Target: a Grüneisen parameter of 1.387 (tolerance 0.008) for V (bcc), to be reached by adjusting the pressure. Method PBEsol, code VASP. The choice of setting is restricted to 0, 3, 6 and 12 GPa.

The search begins at 0 GPa, which gives 1.539. Too high at the extreme setting, so the next run moves inward. At 6 GPa the result is 1.460. A linear estimate from the last two runs puts the target near 11.5 GPa. The next run is at 12 GPa, the closest setting available, and gives 1.388. That meets the target of 1.387. Search complete.